The question is at which strain along [0001] under uniaxial stress the band gap of Sc2AlN3 (P-3m1) reaches 2.01 eV, within 0.01 eV. Calculations with PBEsol0 in PySCF are used to answer it. All calculations start from structures that had been relaxed with PBEsol. The accessible settings are limited to -1.6, -0.8, 0, +0.8 and +1.6 %.

The initial run is made at 0 % and gives 2.05 eV. This value is too high. One run does not show which way to move, so a second run is made at +1.6 %. It gives 2.13 eV.

Fitting a straight line through the last two runs suggests about -0.80 %. At -0.8 %, the nearest available setting, the value is 2.01 eV. The target of 2.01 eV is thus met within the tolerance. The search ends after three runs.